Target: a lattice parameter a of 6.7534 Å for Zn2Hg2TeSe3 (Pm), within 0.0100 Å. The setting to vary is the pressure. All runs use Stillinger-Weber in LAMMPS 22 Jul 2025. The search is limited to 0, 2, 4 and 6 GPa. Runs cannot be made at any other setting.

A first calculation at 0 GPa gives 6.9812 Å.

So far the result is too high. Since pressure usually shortens the lattice parameters, the search moves to 2 GPa. That run gives 6.8997 Å.

The last two runs suggest, on a straight line, a setting of about 5.6 GPa. The nearest available one is 6 GPa. At 6 GPa, the value is 6.7538 Å.

The target is met. The search ends here, after three runs.